To see where the transverse strain of La2In8Ir (P4/mmm) comes to −0.3 % within 0.1 %, I varied the strain along [110] under uniaxial stress and calculated each case with r2SCAN in VASP. Any run I do has to be at one of -2, -1, +1 and +2 %, as no other settings are possible.

I began with +2 %, which gave −0.6 %.

The value so far was too low. Since a crystal that is stretched in one direction usually shrinks across it, I knew which side to go to, and the next run at +1 % gave −0.3 %. This meets the target of −0.3 % within the tolerance, and I ended the search after two runs.